The question is which of 13 crystals of the Cu3Au type has a maximum zone-centre phonon frequency without LO shift of 295 cm⁻¹, within 6 cm⁻¹. I calculated the maximum zone-centre phonon frequency without LO shift for one candidate at a time, with PBEsol in VASP. Earlier calculations give the volume per atom of each candidate. Here they are:

| candidate | volume per atom (Å³) |
|---|---|
| Nb3Si | 16.530 |
| LuGa3 | 17.793 |
| NaBi3 | 29.149 |
| Ni3Pb | 13.181 |
| AlFe3 | 11.652 |
| ScPd3 | 15.340 |
| Ag3Bi | 19.666 |
| Pd3Sn | 15.692 |
| RhRu3 | 13.380 |
| Fe3Pt | 12.323 |
| Sc3Zn | 20.370 |
| ZnAg3 | 15.989 |
| CaTl3 | 27.072 |

The choice was guided by earlier results for crystals of the Cu3Au type. In those, a larger volume per atom mostly came with a lower maximum zone-centre phonon frequency without LO shift.

The first candidate is ScPd3. Its maximum zone-centre phonon frequency without LO shift comes out as 216 cm⁻¹. Too low, so I picked AlFe3, whose volume per atom is smaller at 11.652 Å³. Its result is 371 cm⁻¹. The last two results, on a straight line, reach the target at a volume per atom near 13.460 Å³. Among the candidates left, RhRu3 is nearest with 13.380 Å³. It comes out at 182 cm⁻¹. From the last two runs, a linear estimate gives a volume per atom of roughly 12.347 Å³. Fe3Pt has 12.323 Å³, the nearest of those left. The result is 292 cm⁻¹. That settles it, after four runs in total.